Which of 12 crystals of space group P-4m2 reaches a minimum optical phonon frequency of 33.5 cm⁻¹ within 3.0 cm⁻¹? I address this with PBEsol calculations in GPAW 26.7.0, one candidate after another. Earlier calculations give the bulk modulus for each candidate, as summarised below.

| candidate | bulk modulus (GPa) |
|---|---|
| In3CuP2Te2 | 59 |
| Mg2SeS | 53 |
| AlTlSb2 | 45 |
| Zn2TeS | 62 |
| Zn2SeS | 72 |
| HfMoN2F2 | 235 |
| MgCdSe2 | 50 |
| ZnCdSe2 | 59 |
| NaLiHgTe2 | 30 |
| In3AgSb2Te2 | 44 |
| Ga2SbAs | 59 |
| SnPbC2 | 117 |

For crystals of space group P-4m2, earlier results indicate that the minimum optical phonon frequency is mostly higher where the bulk modulus is higher. This guides my choice.

Zn2SeS is calculated first and gives 77.9 cm⁻¹.

The value lies above the target, so I select NaLiHgTe2, with a lower bulk modulus of 30 GPa. I find 31.7 cm⁻¹.

This crystal is the one sought, as its value is close enough to 33.5 cm⁻¹ to meet the tolerance.